The search covers 12 crystals that contain oxygen for a minimum direct gap of 1.325 eV, within 0.090 eV. Each candidate is run separately with LDA in Quantum ESPRESSO. Relaxation of the structures was done earlier with PBE+D3(BJ), not with the method used here.

The table gives the known mean atomic mass for every candidate.

| candidate | mean atomic mass (u) |
|---|---|
| CaCdH4O4 (P2/m) | 22.1 |
| SnO (Pmn2_1) | 67.4 |
| ScAlO3 (R3m) | 24.0 |
| ScGaO3 (P3m1) | 32.5 |
| ZrHfTi2O8 (Pmm2) | 41.1 |
| AlInO3 (R3m) | 38.0 |
| ZnO (P4_2/mnm) | 40.7 |
| ZnSn3O4 (I4mm) | 60.7 |
| V2O5 (Cmcm) | 26.0 |
| Mg4H2O5 (P-3m1) | 16.3 |
| WMoO4 (Cm) | 57.3 |
| MgSnO2 (Imma) | 43.8 |

The choice is guided by earlier results for crystals that contain oxygen: a higher mean atomic mass has mostly come with a smaller minimum direct gap. ZrHfTi2O8 comes first. Its minimum direct gap is 2.199 eV. The result is too high. Next comes WMoO4, whose mean atomic mass is higher (57.3 u). It gives 1.330 eV. This is the crystal that was wanted, and the search ends.